## Biaxial strain in the (010) plane needed for the target density of Zn3PbTe2Se2 (Cm)

At which biaxial strain in the (010) plane does the density of Zn3PbTe2Se2 (Cm) come to 5.985 g/cm³, within 0.020 g/cm³? We answer this with SevenNet-l3i5+D3(BJ) calculations in SevenNet. Calculations can be run at -2.4, -1.2, 0, +1.2 and +2.4 % and at no other settings.

At 0 %, the first run gives 6.058 g/cm³. It is known that stretching a crystal usually lowers its density. With the value too high, the next setting is +1.2 %, and it gives 5.978 g/cm³. This is close enough to the target, and the search ends after two runs. By interpolation, the value would be exactly 5.985 g/cm³ at about +1.09 %.